The aim was to find, among 13 crystals of four elements, one whose formation energy is -1.91 eV/atom to within 0.10 eV/atom. I used r2SCAN+rVV10 in the unnamed plane-wave code and calculated one candidate at a time. Values of the volume per atom from earlier calculations are available for all candidates. They are listed here.

```
candidate    structure  volume per atom (Å³)
Sr2HfPbO6        Fm-3m                 14.36
AlGa3Bi2As2       Cmm2                 26.81
Ga3B5P2N6         P3m1                 13.36
Hf2SiGeO8          I-4                  9.96
TiZn2SnO6           R3                 10.77
Ge4TeSe2S           Cm                 24.30
BaCaZr2O6         Cmmm                 14.03
Sc3BiTe2Se4         Cm                 27.27
LaAl2GaO6           R3                 10.34
KTi2BiO6         I-42m                 11.66
ZrHf2TiS8         P2/m                 21.76
TaPb2BiO6         Pmm2                 16.47
Be4CdSe2S3         R3m                 17.33
```

For crystals of four elements, earlier results indicate that a larger volume per atom mostly goes with a higher formation energy, and I chose the candidates with this in mind.

My first calculation was for Hf2SiGeO8. The result is -3.17 eV/atom.

That is too low, so I turned next to a crystal with a larger volume per atom: TaPb2BiO6, whose volume per atom is 16.47 Å³. It gives -1.87 eV/atom.

This crystal meets the target of -1.91 eV/atom, and I ended the search here.